Which of these 8 crystals that contain lanthanum has a volume per atom of 24.8 Å³, to within 0.5 Å³? We work through them one at a time with SevenNet-l3i5 in SevenNet.

For every candidate we already know the mean atomic mass. It is listed below.

```
candidate         structure  mean atomic mass (u)
LaAsO4               Cmc2_1                  46.3
LaAlAu             P6_3/mmc                 121.0
La2HC                  R-3m                  72.7
LaAlSe3    cubic perovskite                  80.6
La2CoCuO6               R-3                  49.6
LaAl2B               P6_222                  50.9
La3AlO6                Amm2                  54.0
LaAlO3                 Imma                  42.8
```

Earlier results tell us that for crystals that contain lanthanum, the volume per atom is mostly larger when the mean atomic mass is higher. That guides the choice here.

The first candidate is La2CoCuO6. Its volume per atom comes out as 11.9 Å³. To bring the value up we choose a higher mean atomic mass: LaAlAu has 121.0 u and gives 24.8 Å³. This is close enough to the target of 24.8 Å³, and the search ends with this crystal after two runs.